### Screening of crystals of space group R3m for a given volume per atom

Calculations with optB88-vdW in CP2K 2026.2 were used to find which of 13 crystals of space group R3m has a volume per atom of 24.10 Å³, within 0.60 Å³. We calculated one candidate at a time.

The table below gives the known mean atomic mass for each candidate.

```
candidate  mean atomic mass (u)
Hf2NbMoC4                 74.23
Al2PN                     24.74
GaInCdO4                  51.56
HfSeS                     96.51
GaBSbP                    58.32
ZrVCN                     42.05
Ga2TeSe2                  85.00
TiVCN                     31.21
Ga7Sb2P5                  63.32
GaBSbN                    54.08
GaBSbAs                   69.30
Si3SnPbC3                 55.77
Sc2GeSe4                  68.35
```

In earlier results for crystals of space group R3m, crystals whose mean atomic mass is higher mostly have a larger volume per atom. We rely on this trend when selecting candidates.

1. We started with TiVCN, which gave 9.39 Å³.
2. With the result below the target, we turned to Hf2NbMoC4, whose mean atomic mass of 74.23 u is higher. It yielded 11.57 Å³.
3. The last result fell short of the target. We therefore moved to a higher mean atomic mass and calculated HfSeS (96.51 u), obtaining 23.74 Å³.

It is therefore the crystal that was looked for. The search required three runs.